Problem: find a crystal among 14 crystals of space group Pm with a mean nearest-neighbour distance of 2.6510 Å, within 0.0300 Å. Method: calculate the mean nearest-neighbour distance with PBE+D3(BJ) in the unnamed plane-wave code, candidate by candidate.

Each candidate's mean atomic mass is already available, as the table shows.

| candidate | mean atomic mass (u) |
|---|---|
| CdSnO2 | 65.78 |
| W2Mo2Te5Se3 | 119.54 |
| Al3B5N8 | 15.44 |
| ZrTiTe2Se2 | 92.04 |
| TiPt3Se7S | 101.50 |
| Al3B5P8 | 23.92 |
| Al3B5As8 | 45.90 |
| As4Se2S2Br3Cl | 66.41 |
| ReMoS4 | 68.40 |
| Ir2Br3Cl3 | 91.31 |
| Sn2SeS3 | 68.76 |
| Bi2Sb2Te5Se | 137.85 |
| Cd2Bi2BrClO4 | 82.21 |
| Hf2TiWSe3S5 | 82.16 |

Among crystals of space group Pm, a higher mean atomic mass mostly goes with a larger mean nearest-neighbour distance, according to earlier results. We use this to choose the next candidate.

1. The search starts with Bi2Sb2Te5Se, which gives 3.0342 Å.
2. The result is above the target. We therefore turn to a crystal with a lower mean atomic mass, namely TiPt3Se7S (101.50 u), and obtain 2.4736 Å.
3. A linear estimate based on the last two results points to a mean atomic mass of about 113.00 u. We take W2Mo2Te5Se3, whose mean atomic mass of 119.54 u is closest among those left, and get 2.6467 Å.

No further crystals need to be checked, since this one is within the tolerance of the target.